At which strain along [100] under uniaxial stress does the mean nearest-neighbour distance of FeNi (P4/mmm) come to 2.4242 Å, within 0.0004 Å? This question is answered here with EAM calculations in LAMMPS. Only the settings -0.75, 0, +0.75 and +1.5 % were available for the runs.

The search begins at 0 %, where the result is 2.4298 Å. This is too high, and one run alone does not show which way to go, so a second run was made at -0.75 %, which gives 2.4325 Å. Drawing a straight line through the last two results, the target would be reached at about +1.56 %. The closest setting available is +1.5 %, and it gives 2.4240 Å. This meets the target of 2.4242 Å within the tolerance, which brought the search to an end.